## Screening crystals that contain iron by longitudinal speed of sound

Among 15 crystals that contain iron, one with a longitudinal speed of sound of 6.517 km/s is sought. The tolerance is 0.100 km/s. Candidates are calculated one after the other with PET-OMat-S in UPET 0.3.1. Earlier calculations give the mean nearest-neighbour distance of each candidate. The table lists them.

```
candidate    structure  mean nearest-neighbour distance (Å)
MnFeNi5Pt         Immm                                 2.51
Al5Fe3          P4/mmm                                 2.46
Al8Fe4CoNi3      Pm-3m                                 2.47
Fe3Co3Ni2         Pmmm                                 2.48
Fe2CoNi           Cmmm                                 2.51
Fe8Co4NiPd3       Pmm2                                 2.52
LiFe3Co3Ge4        R3m                                 2.42
Mn7FeNi8          Fmmm                                 2.50
Ca3FeCu2O6      P4/mmm                                 2.09
FeNiPdPt          Pmmm                                 2.65
Mn2FeNi4Pt        Pmm2                                 2.53
La2TiFeO6        Fm-3m                                 2.11
Fe3Ge2Pb        P6/mmm                                 2.52
Al5Fe2Ni3         C2/m                                 2.46
MnFeCoNi          P4mm                                 2.46
```

Among crystals that contain iron, a larger mean nearest-neighbour distance mostly goes with a lower longitudinal speed of sound. Earlier results show this. The choice of candidate follows from it.

First candidate: La2TiFeO6. The calculation gives 6.170 km/s.

That is too low. The next candidate has a smaller mean nearest-neighbour distance. It is Ca3FeCu2O6, with a mean nearest-neighbour distance of 2.09 Å. It gives 6.455 km/s.

This crystal is the one sought. The search ends.